At what share of Ca replaced by Pb does the bulk modulus of CaF2 (fluorite) come to 80.47 GPa, within 0.50 GPa? This is answered by calculations with PBEsol, carried out in VASP. Within this data set, results can only be looked up at 0, 25, 50, 75 and 100 %.

At 75 %, the first calculation gives 78.79 GPa. Too low so far. A second point is needed to find the direction, and the run at 25 % gives 83.95 GPa.

A straight line through the last two runs reaches the target at about 59 %. The nearest available setting is 50 %, which gives 80.77 GPa. The result is within the tolerance, so the search stops here.